# Density of GaAg2BS4 (I-4) as a function of share of S replaced by Se

Calculations with LDA in CP2K are used to determine the share of S replaced by Se at which GaAg2BS4 (I-4) has a density of 5.3 g/cm³, within 0.1 g/cm³. Calculations are available only at 0, 25, 50, 75 and 100 %, so the question can be answered only for these settings.

The search begins at 75 %, where the result is 5.9 g/cm³.

The value is too high. Since one run alone does not indicate the direction, a second calculation follows at 50 %, yielding 5.6 g/cm³.

Drawing a straight line through the two most recent results puts the target near 25 %. The closest setting that can be used, 25 %, yields 5.3 g/cm³.

This lies within the tolerance, and the search ends.